The aim here is to find the pressure that gives LiCuS (half-Heusler) a maximum zone-centre phonon frequency without LO shift of 409 cm⁻¹, within 4 cm⁻¹. I ran the calculations with PBEsol+U in the unnamed code. Runs can be done at 0, 4, 8 and 12 GPa and at no other setting.

My first run was at 0 GPa. It gave 376 cm⁻¹.
Starting from the extreme setting gave a result below the target, so there was only one direction left to go. I moved to 8 GPa, and the result was 433 cm⁻¹.
The last two runs put the target at about 4.6 GPa on a straight line. At 4 GPa, the nearest available setting, I got 406 cm⁻¹.
Since this lies within the tolerance, no further runs were needed. The search took three runs in total.